Which pressure brings the lattice parameter a of Hf3Ti3C4 (P3m1) to 3.100 Å within 0.004 Å? Runs with PBEsol in VASP answer this. The search is limited to 0, 4, 8, 12 and 16 GPa. Runs at other settings are not possible.

Starting at 0 GPa yields 3.166 Å. Because pressure usually shortens the lattice parameters, a result that is too high calls for a move toward 4 GPa. That run gives 3.143 Å. A linear estimate from the last two runs points to about 11.5 GPa. We run the nearest setting, 12 GPa, and get 3.101 Å. That matches 3.100 Å within the tolerance, and the search is done.